Screening crystals that contain selenium for their density

The task here is to find, among 12 crystals that contain selenium, a crystal whose density is 5.48 g/cm³ within 0.10 g/cm³. Each candidate is calculated in turn with rev-vdW-DF2 in Quantum ESPRESSO. The known values of the mean atomic mass for all candidates are collected in the table below.

```
candidate,mean atomic mass (u)
CrNi2Se4 (P-42m),69.32
SnSeS (P6_3mc),76.58
ReWTe3Se (P3m1),138.64
Ge3SnSe2S2 (Pm),69.83
Bi2Se3 (R-3m),130.97
SbAs3Te4Se2 (Pm),101.49
TiPt4Te6Se4 (P3m1),127.31
Ge2Sn2Te3Se (Pm),105.56
HfSe2 (CdI2 type),112.14
SnPb4SeS4 (R3m),115.47
GaSe (rock salt),74.35
GaInSe2 (P4/ncc),85.62
```

The search is guided by a trend seen in earlier results for crystals that contain selenium, namely that those with a higher mean atomic mass mostly also have a higher density. Our first calculation is for ReWTe3Se, and the result is 9.39 g/cm³. This is too high, so the next candidate should have a lower mean atomic mass. We take Ge3SnSe2S2, with a mean atomic mass of 69.83 u, and obtain 5.00 g/cm³. From a straight line through the two latest results, the target should be near a mean atomic mass of 77.35 u. The nearest candidate left is SnSeS, at 76.58 u, with a result of 5.16 g/cm³. The linear estimate from the last two results is a mean atomic mass of about 90.08 u. Among the remaining crystals, GaInSe2, with 85.62 u, is nearest, and its value is 5.50 g/cm³. This value lies within the tolerance of the target, so this crystal is the one we were looking for.